Locating the pressure at which LaTiSO2 (P4/mmm) reaches the wanted density

Goal: find the pressure at which the density of LaTiSO2 (P4/mmm) reaches 5.52 g/cm³, within 0.02 g/cm³. We run PBE calculations in VASP. The setup allows runs at 0, 2, 4, 6 and 8 GPa and at no other settings.

We begin with 0 GPa, which yields 5.43 g/cm³. The value so far is too low. Since pressure raises the density, the next run moves to 2 GPa, which gives 5.51 g/cm³. This meets the target of 5.52 g/cm³, so no further runs are needed.